## Films that contain sulfur: selection by ionisation energy

Sought: a crystal, out of 11 films that contain sulfur, whose ionisation energy is within 0.08 eV of 5.70 eV. Method: r2SCAN. Program: the unnamed code. One candidate per run.

Earlier calculations give the following values of the band gap for the candidates.

| candidate | crystal structure | film | band gap (eV) |
|---|---|---|---|
| CsAg3S2(100) | C2/m | 7.3 Å | 1.27 |
| Hg3TeS2(11-20) | P3m1 | 6.6 Å | 1.05 |
| Zn2SeS(11-20) | P3m1 | 9.9 Å | 2.71 |
| CuAsS(100) | Pnma | 16.9 Å | 0.18 |
| Mg2CdSeS2(100) | Cmc2_1 | 6.2 Å | 3.23 |
| ThSO(100) | P4/nmm | 5.9 Å | 2.90 |
| MgZn4S5(11-20) | R3m | 7.8 Å | 3.25 |
| Zn5Te3S2(11-20) | R3m | 6.1 Å | 2.21 |
| MgHgS2(010) | Cm | 4.1 Å | 2.54 |
| Zn3Hg2SeS4(11-20) | R3m | 7.9 Å | 1.74 |
| ZnS(110) | zinc blende | 11.6 Å | 2.91 |

Earlier results for films that contain sulfur show that those with a larger band gap mostly have a higher ionisation energy. This guides the choice of candidates.

Starting with CsAg3S2(100) gives 4.22 eV. This is too low, so a crystal with a larger band gap is next: Mg2CdSeS2(100), with a band gap of 3.23 eV. It gives 6.32 eV. By a linear estimate, the target corresponds to a band gap of roughly 2.65 eV. Of those left, Zn2SeS(11-20), at 2.71 eV, is the closest and yields 6.16 eV. Above target, so the next choice is Zn5Te3S2(11-20), with a smaller band gap of 2.21 eV. It yields 5.73 eV. This crystal satisfies the tolerance for the target value 5.70 eV, which ends the search after four runs.